We now ask at which pressure the minimum optical phonon frequency of ZrB2 (P6/mmm) reaches 474.7 cm⁻¹, to within 1.0 cm⁻¹, and we answer this with calculations using PBEsol in Quantum ESPRESSO. In answering this, we are restricted to the settings at which a run can be made, namely 0, 2.5, 5, 7.5 and 10 GPa.

We begin at 0 GPa, where the calculation yields 462.0 cm⁻¹. A value that is too low at an end of the range tells us which way to go, since settings exist on one side only. The next step is 2.5 GPa, and this run gives 468.2 cm⁻¹. By a linear estimate from the last two runs, the target should lie at about 5.1 GPa. The run at 5 GPa, the nearest setting available, gives 474.2 cm⁻¹. The result therefore lies close enough to the target of 474.7 cm⁻¹, and we stop after three runs.